### Search for a target band gap among crystals that contain tin

I go through 11 crystals that contain tin one by one, calculating the band gap with PBE0 in VASP, until one is within 0.1 eV of 2.0 eV. Structure relaxation was done earlier, with r2SCAN. The mean atomic mass is already known for every candidate:

\begin{tabular}{lr}
\hline
candidate & mean atomic mass (u) \\
\hline
SnSiO4 (P321) & 35.1 \\
Li2MgSnSe2S2 (Pc) & 47.4 \\
GeSnO4 (P312) & 42.6 \\
TiSnO3 (Amm2) & 42.9 \\
ZrSnO4 (I4\_1/a) & 45.7 \\
Ti4PdPt3SiSn3 (R3m) & 105.6 \\
TiSi2SnO8 (Pmmm) & 29.2 \\
ZnCu2SnSeS3 (C2) & 60.8 \\
MgSn2PbTe4 (Imma) & 122.4 \\
Si2GeSnO8 (Immm) & 31.3 \\
Ti3SnPb2O9 (P4/mmm) & 54.7 \\
\hline
\end{tabular}

Among crystals that contain tin, a higher mean atomic mass has mostly gone with a smaller band gap in earlier results, so I let the mean atomic mass guide my choice.

I start with TiSi2SnO8: 3.7 eV. Above target, so I go to Ti3SnPb2O9, with a higher mean atomic mass of 54.7 u, and get 3.0 eV. Too high, so next a crystal with a higher mean atomic mass: ZnCu2SnSeS3, at 60.8 u. It gives 1.9 eV. Done. ZnCu2SnSeS3 reaches 1.9 eV, close enough to 2.0 eV, after three runs.